**Which of the crystals of four elements has the wanted formation energy**

The task is to find, among 15 crystals of four elements, a crystal whose formation energy is -1.6866 eV/atom to within 0.1000 eV/atom. The formation energy is computed with LDA in Quantum ESPRESSO, one crystal after another. Earlier calculations give the mean nearest-neighbour distance of each candidate, as listed in the table below.

```
candidate,structure,mean nearest-neighbour distance (Å)
AlGaInSb3,P3m1,2.66
TaCo3CuW,R3m,2.43
Zr3Al3Cu2Pt,P-62m,2.58
CaHfO2F2,R3m,2.12
Hf3TiMo2N6,P-62m,2.15
KLaTi2O6,P4/mmm,2.07
Fe2CoNiB2,Fmm2,2.08
Cs2LiSbCl6,P4/mmm,2.72
CaMg2PN,P4/mmm,2.29
FeCoPb2O6,Fm-3m,2.03
Na2CdSe2O6,R-3m,1.87
Zr2HfTiO8,I-4,1.96
KGaCuAs2,P-4m2,2.60
ZrHfV2W2,Pmma,2.73
TiAlCN,P4/mmm,2.08
```

In earlier work on crystals of four elements, crystals with a larger mean nearest-neighbour distance mostly had a higher formation energy. We rely on this trend, within crystals of four elements, to pick the next candidate.

For ZrHfV2W2, the first crystal we calculate, the formation energy is -0.1018 eV/atom.

The value exceeds the target, so TaCo3CuW, with a smaller mean nearest-neighbour distance of 2.43 Å, comes next and gives -0.0408 eV/atom.

The result for TaCo3CuW moved away from the target, against the rule of thumb. So the mean nearest-neighbour distance is not all that counts, and we continue the search. To lower the result, we selected KLaTi2O6, whose mean nearest-neighbour distance of 2.07 Å was smaller, and obtained -3.4680 eV/atom.

Drawing a straight line through the last two results, we expect the target at a mean nearest-neighbour distance of roughly 2.26 Å. We take CaMg2PN (2.29 Å) and obtain -1.0137 eV/atom.

Fitting a straight line to the last two results points to a mean nearest-neighbour distance of about 2.23 Å. The nearest candidate left is Hf3TiMo2N6 with 2.15 Å, and we find -1.6493 eV/atom.

This crystal matches the target of -1.6866 eV/atom, and the search ends after five runs.